We want the biaxial strain in the (10-10) plane at which Mg4ZnO5 (R-3m) has a band gap of 3.372 eV, give or take 0.030 eV, and find it with PBE in the unnamed plane-wave code. The set of possible runs is fixed: -3, -1.5, 0, +1.5 and +3 %.

A first calculation at 0 % yields 3.239 eV.

That falls short of the target. To find out which way to go, we add a run at +1.5 %, and it gives 3.006 eV.

From a straight line through the last two runs, the target should lie near -0.9 %. A run at -1.5 %, the nearest setting on offer, gives 3.360 eV.

This meets the target of 3.372 eV within the tolerance, so no further runs are needed.

Here is the full list of runs from this section, in the order they were run.

| strain (%) | band gap (eV) |
|---|---|
| 0 | 3.239 |
| 1.5 | 3.006 |
| -1.5 | 3.360 |